At which pressure does the density of KCl (rock salt) reach 2.569 g/cm³, to within 0.030 g/cm³? Calculations with r2SCAN+D3(BJ) in GPAW are used to find out. Only the settings 0, 2, 4 and 8 GPa are available for calculation.

The search starts at 0 GPa. The result there is 2.050 g/cm³. So far the result is too low. Given that pressure raises the density, the setting on the side indicated is 2 GPa, and it yields 2.217 g/cm³. A straight line through the last two runs reaches the target at about 6.2 GPa. The nearest available setting is 8 GPa, which gives 2.557 g/cm³. That is close enough to the target to count, and the search ends here.